**Screening films with (010) faces for a given electron affinity**

The aim is to find, among 9 films with (010) faces, a crystal with an electron affinity of 3.061 eV, to within 0.060 eV. Each candidate is calculated in turn with PBE0@PBE in GPAW. The crystal structures were relaxed beforehand with PBEsol. For each candidate, the band gap is already known from earlier calculations:

| candidate | crystal structure | film | band gap (eV) |
|---|---|---|---|
| Na2CdSnSe4(010) | C2/m | 6.0 Å | 2.3 |
| AlGaB2N4(010) | Cm | 7.1 Å | 4.1 |
| YIn2N3(010) | Immm | 4.8 Å | 2.0 |
| Al5InN6(010) | C2/m | 13.3 Å | 2.1 |
| Al3AsP2(010) | Imm2 | 17.6 Å | 2.3 |
| MgZn2CdTe4(010) | Cm | 6.6 Å | 3.1 |
| ZnCdSe2(010) | Cm | 4.1 Å | 4.0 |
| Ga5InAs6(010) | Cm | 6.1 Å | 1.4 |
| BaCl2(010) | Pnma | 7.0 Å | 7.3 |

I rely on a trend from earlier results for films with (010) faces: those whose band gap is larger mostly have an electron affinity that is smaller.

My first run is for ZnCdSe2(010). The electron affinity is 2.959 eV.

Below the target, so the next candidate should have a smaller band gap. MgZn2CdTe4(010), at 3.1 eV, gives 3.046 eV.

This crystal meets the target, which ends the search after two runs.